Using PBEsol in SIESTA 5.4.2, the work function is calculated for candidates from 13 films with (010) faces in turn until one lies within 0.070 eV of 4.198 eV.

Earlier calculations provide the mean nearest-neighbour distance of all candidates. They are collected in the table below.

```
candidate	crystal structure	film	mean nearest-neighbour distance (Å)
AuSe(010)	–	8 Å, Au at the surface	2.5234
Cu2GeSe3(010)	Imm2	17.5 Å	2.3824
MgZn3O4(010)	Amm2	3.9 Å	1.9188
VGeO4(010)	Cmmm	9.7 Å	1.8611
In2Sn(010)	C2/m	6.7 Å	3.1424
Al2CuAg2(010)	Immm	3.9 Å	2.6115
AgSe(010)	C2/c	8.2 Å	2.6747
Ca2Cu(010)	Pnma	6.2 Å	2.7679
CoNiAs2(010)	Pnnm	12.5 Å	2.3241
SrZn2Si2(010)	Imm2	4.4 Å	2.6014
InS(010)	Pnnm	21.4 Å	2.5772
TiVSi4(010)	Amm2	5.2 Å	2.4790
Al2RuN3(010)	Pmmn	8.3 Å	2.0204
```

The candidates are films with (010) faces. For such films with (010) faces, earlier results link a larger mean nearest-neighbour distance with a smaller work function in most cases. The choice relies on this link.

The first calculation, for SrZn2Si2(010), yields a work function of 3.584 eV.

The value falls short of the target, so the search moves to a smaller mean nearest-neighbour distance. CoNiAs2(010), at 2.3241 Å, gives 4.801 eV.

On a linear estimate, the target corresponds to a mean nearest-neighbour distance of about 2.4615 Å. Among the candidates not yet tried, TiVSi4(010) is closest with 2.4790 Å. Its result is 4.349 eV.

Joining the two most recent results by a straight line indicates a mean nearest-neighbour distance of about 2.5307 Å. Among those left, AuSe(010) (2.5234 Å) lies nearest and gives 4.824 eV.

The result for AuSe(010) moved away from the target, against the rule of thumb, so mean nearest-neighbour distance alone does not decide the outcome. The search continues. To bring the value down, InS(010) is calculated next, with a larger mean nearest-neighbour distance of 2.5772 Å. It yields 4.244 eV.

The result matches the target of 4.198 eV within the tolerance, so this crystal is the one sought.